Candidates from crystals of two elements with a target elastic constant C44

The aim is to find, among 10 crystals of two elements, one with an elastic constant C44 of 35.8 GPa, within 2.0 GPa. Candidates are calculated one by one with MACE-MPA-0 in MACE.

Previously calculated volume per atom for each candidate:

| candidate | structure | volume per atom (Å³) |
|---|---|---|
| Al2Ni | antifluorite | 15.2 |
| InP | zinc blende | 26.7 |
| TiV | I4_1/amd | 14.9 |
| ReW3 | P4_2/mmc | 16.0 |
| ScN | rock salt | 11.5 |
| NbO | Pm-3m | 12.8 |
| La3Mg | Cu3Au type | 34.0 |
| Pd2Si | antifluorite | 15.7 |
| TbH2 | fluorite | 11.9 |
| Zr3C | P6_322 | 18.8 |

The choice follows a trend seen in earlier results for crystals of two elements: where the volume per atom is larger, the elastic constant C44 is mostly lower.

First calculated: NbO, at 67.8 GPa. This is too high, so the next candidate has a larger volume per atom: Zr3C, with 18.8 Å³. It gives 35.5 GPa. This crystal meets the criterion, so no further candidates are checked.